**On the choice of pressure for a specified lattice parameter a in Ni6Pt2Si7Ge (Pm)**

For Ni6Pt2Si7Ge (Pm), the pressure is sought at which the lattice parameter a equals 5.18 Å within a tolerance of 0.01 Å. The calculations use r2SCAN in the unnamed plane-wave code. At settings other than 0, 5, 10 and 15 GPa, no runs could be done.

The calculation at 0 GPa serves as a starting point and gives 5.26 Å. The current result is too high, and pressure usually shortens the lattice parameters. This fixes the side on which the next setting is chosen. At 5 GPa the calculation gives 5.22 Å.

A straight line through the last two runs reaches the target at about 10.0 GPa. The nearest available setting is 10 GPa, which gives 5.18 Å. This lies within the tolerance, and the search ends after three runs.

The runs described above are listed below in the order in which they were carried out.

```
pressure (GPa)  a (Å)
0                5.26
5                5.22
10               5.18
```